Search among crystals that contain cadmium for a target band gap

Among 17 crystals that contain cadmium, we look for one with a band gap of 0.89 eV within 0.10 eV. The band gap is calculated for one candidate at a time with HSE06 in the unnamed plane-wave code. The crystal structures had been relaxed beforehand with a different method, PBEsol.

The candidates and their known mean atomic masses are listed below.

| candidate | mean atomic mass (u) |
|---|---|
| ZnCdSe2 (P3m1) | 83.93 |
| CdPb3Te2Se2 (R3m) | 143.39 |
| CdPbTe2 (P4/mmm) | 143.70 |
| Mg2ZnCdO4 (P4/mmm) | 36.30 |
| Mg2CdHg3O6 (R3) | 71.57 |
| Cd5Te2Se2S (R3m) | 100.73 |
| Zn2CdHgS4 (P3m1) | 71.50 |
| Cd2As2O7 (C2/m) | 44.24 |
| CdPbTeSe (R3m) | 131.55 |
| CdNiTeSe (R3m) | 94.42 |
| Cd2AsH (P4/mmm) | 75.19 |
| Zn2Cd2TeS3 (P3m1) | 72.42 |
| Ca3CdO4 (P4/mmm) | 37.08 |
| Cd2Cu4Sn2Te7S (Cm) | 102.61 |
| CdHgSn2S4 (P3m1) | 84.83 |
| Cd2SeS (P3m1) | 83.96 |
| CdHgAsBr (R3m) | 116.96 |

For crystals that contain cadmium, earlier results link the mean atomic mass to the band gap. Those with a higher mean atomic mass mostly have a smaller band gap. The search makes use of this trend.

The first candidate is Zn2CdHgS4, with a band gap of 1.73 eV.

This result is too high, so the next candidate should have a higher mean atomic mass. It is Cd5Te2Se2S, with a mean atomic mass of 100.73 u, and gives 0.89 eV.

The result agrees with the target of 0.89 eV within the tolerance. This crystal is the one looked for.